### Finding the thickness of a film with (110) faces that gives GaCuSe2 (I-42d) a chosen mean nearest-neighbour distance

For GaCuSe2 (I-42d), we want the thickness of a film with (110) faces that gives a mean nearest-neighbour distance of 2.398 Å within 0.002 Å. Calculations with MACE-MPA-0 in MACE 0.3.16 settle this. The set of possible settings is limited to 3.9, 5.9, 7.9 and 9.9 Å.

Our first run is at 5.9 Å. It yields 2.389 Å. The result lies too low. A single run shows no direction, so we add one at 7.9 Å, giving 2.390 Å. The last step went the right way but not far enough, so we go further, to 9.9 Å. It gives 2.399 Å. This is within the tolerance, so the search ends here.

The following table gives each of these runs in turn, from first to last.

```
thickness (Å)  mean nearest-neighbour distance (Å)
5.9                                          2.389
7.9                                          2.390
9.9                                          2.399
```